# Tuning the band gap of ScGaN2 (P3m1): a search over shear strain between [11-20] and [0001]

The aim is to find the shear strain between [11-20] and [0001] at which the band gap of ScGaN2 (P3m1) reaches 2.376 eV, to within 0.005 eV. This is determined from calculations with PBEsol in Quantum ESPRESSO. Results can only be obtained for 0, +1.8, +3.6 and +5.4 %.

At 0 %, the first calculation gives 2.424 eV.

A value above the target from the first run, taken at an end of the range, leaves only one direction open. Next in that direction is +3.6 %, with a result of 2.377 eV.

This lies within the tolerance, so the search ends here.